We have 15 crystals that contain gallium and want the one whose band gap is 2.500 eV, within 0.100 eV. Each candidate gets its own PBE calculation in Quantum ESPRESSO 7.5, one after another. Here is the volume per atom for each candidate, taken from earlier calculations:

| candidate | structure | volume per atom (Å³) |
|---|---|---|
| GaBSbP | Pmm2 | 19.42 |
| Al2GaIn2N5 | R3m | 12.96 |
| BaGaCuF6 | P312 | 16.56 |
| Ta3Ga | Cmmm | 17.55 |
| LaGa2BiO6 | P4/mmm | 11.94 |
| ScAlGa2O6 | P-6m2 | 10.92 |
| HfTa2NbGa2Co6 | P3m1 | 13.46 |
| Al2GaN3 | Cmc2_1 | 11.03 |
| GaFe2NiN | P4/mmm | 10.93 |
| YGaO3 | R3c | 11.72 |
| Y6AlGaN8 | C2/m | 13.33 |
| Ga8P3N5 | P3m1 | 14.87 |
| AlGaO3 | R-3c | 9.54 |
| GaBSbAs | P3m1 | 20.44 |
| Al5GaN6 | R3 | 10.85 |

Among earlier results for crystals that contain gallium, those with a larger volume per atom mostly have a smaller band gap, so that is what guides the choice here. Our first pick is Y6AlGaN8. It comes out at 0.577 eV. Since that is too low, AlGaO3, with a smaller volume per atom of 9.54 Å³, is next. Result: 2.875 eV. A straight line through the last two results puts the target at a volume per atom of about 10.16 Å³. Among the candidates left, Al5GaN6 comes nearest with 10.85 Å³, and it gives 3.564 eV. Contrary to the rule of thumb, Al5GaN6 ends up further from the target. Clearly more than the volume per atom matters, but the search continues. We're above the target, so we pick Al2GaIn2N5, whose volume per atom of 12.96 Å³ is larger. That gives 0.765 eV. Drawing a straight line through the last two points, the target should sit near a volume per atom of 11.65 Å³. The closest remaining candidate is YGaO3, at 11.72 Å³, which gives 3.436 eV. Following a straight line through the last two results lands at a volume per atom near 12.15 Å³. LaGa2BiO6, at 11.94 Å³, is the nearest remaining match, and it gives 2.537 eV. This is the one we wanted, and the search ends after six runs.